At which strain along [010] under uniaxial stress does the volume per atom of Si3Ge5Sn2 (Imm2) come to 24.358 Å³, to within 0.030 Å³? We answer this question with PBEsol calculations in GPAW 26.7.0. Runs may be carried out at -1.5, 0, +1.5 and +3 %, and at no other settings.

The calculation at 0 %, our starting point, gives 23.948 Å³.

As the value found so far is too low and stretching a crystal usually gives it more volume, the search continues with +3 %. The result at this setting is 24.338 Å³. This lies within the tolerance of the target, and the search ends here after two runs.